### Which of the films with (110) faces has the wanted ionisation energy?

Task: which of 12 films with (110) faces has an ionisation energy of 5.2 eV, within 0.2 eV? We calculate the ionisation energy with r2SCAN in VASP, one candidate at a time. The table below shows the band gap for each candidate. These values come from earlier calculations.

| candidate | crystal structure | film | band gap (eV) |
|---|---|---|---|
| Si2N2O(110) | Cmc2_1 | 9.4 Å | 4.2 |
| TaCrO4(110) | I4_1md | 7.0 Å | 1.7 |
| Na3BrCl2(110) | I4/mmm | 8.6 Å | 5.6 |
| Zn2CdS3(110) | Cmc2_1 | 5.8 Å | 2.8 |
| Si3Sn(110) | C2/m | 7.7 Å, H-capped | 1.9 |
| Mg3Te2Se(110) | – | 12 Å, Se at the surface | 1.1 |
| NbN(110) | I4_1md | 9.3 Å | 0.5 |
| C(110) | diamond | 18.9 Å, H-capped | 2.4 |
| Li2SiO3(110) | Cmc2_1 | 4.7 Å | 4.5 |
| LiInO2(110) | I4_1/amd | 4.6 Å | 1.4 |
| SnSiO4(110) | C222_1 | 15.3 Å | 3.3 |
| HgS(110) | zinc blende | 10.4 Å | 0.8 |

Earlier results for films with (110) faces show a pattern. Those with a larger band gap mostly have a higher ionisation energy. This guides our choice.

First we calculate Mg3Te2Se(110). Its ionisation energy is 4.7 eV. The result is too low. Next comes a crystal with a larger band gap. We take LiInO2(110) (1.4 eV) and get 5.2 eV. This matches the target of 5.2 eV. The search ends here.